### Selecting from crystals that contain zirconium by formation energy

The search covers 10 crystals that contain zirconium, with a formation energy of −2.96 eV/atom, within 0.10 eV/atom, as the aim. One candidate at a time is calculated with MACE-MPA-0 in MACE 0.3.16.

For each candidate the mean nearest-neighbour distance is known from earlier calculations and appears in the following table.

```
candidate     structure  mean nearest-neighbour distance (Å)
Sr2ZrSnO6          Pmm2                                 2.20
ZrSiO4         P2_12_12                                 1.82
Zr3HfMo2N6        P-3m1                                 2.25
ZrHfRuPb3O9        P3m1                                 2.14
ZrTiPb2O6           R3m                                 2.07
ZrSiGe2S8          Immm                                 2.35
Zr2HfSnO8          Pmm2                                 2.07
ZrHfVN3            I4mm                                 2.17
Zr3Hf2Pb5O15        R3m                                 2.13
CaMg4Zr           P-6m2                                 3.01
```

For crystals that contain zirconium, earlier results show that a larger mean nearest-neighbour distance mostly goes with a higher formation energy, and this guides the choice. For ZrSiGe2S8, the first candidate, the formation energy comes out as −0.38 eV/atom. Too high. Moving to a smaller mean nearest-neighbour distance, the next candidate is ZrSiO4 (1.82 Å), which gives −2.95 eV/atom. With this value inside the tolerance, the search is complete after two runs.